Here the aim was a volume per atom of 15.2 Å³, within 0.3 Å³, among 15 crystals of space group Cm that contain platinum. Each candidate was calculated in turn at the SevenNet-l3i5 level in SevenNet 0.13.0. For every candidate, the mean atomic mass is available beforehand, as listed below.

```
candidate      mean atomic mass (u)
Al5CuPt                       56.22
Ni2Pt3Ir5                    166.37
Ni2PdPtIr4Si8                 88.28
LuZrAu3Pt                    175.36
CoNiPt2                      126.95
Ni2Pt7Ir                     167.52
NiPt5Si2Ge2                  123.55
CoNiPt6Si8                    94.55
LuZrAuPt3                    174.73
Ga2Pt3Sn2                    137.44
MnCoPt2B2                     87.61
FeCo2Pt                       92.20
InPtRuSb                     133.18
CoNiPt2Ir4Si8                 93.83
LuZrAu2Pt2                   175.05
```

Guided by earlier results for crystals of space group Cm that contain platinum, candidates were chosen on the basis that a higher mean atomic mass mostly goes with a larger volume per atom among them.

For CoNiPt2Ir4Si8, the first candidate, the calculated volume per atom is 14.2 Å³. Being too low, the value calls for a higher mean atomic mass. For NiPt5Si2Ge2, with 123.55 u, the result is 15.4 Å³. The search among crystals stopped here, with the sought crystal identified after two runs.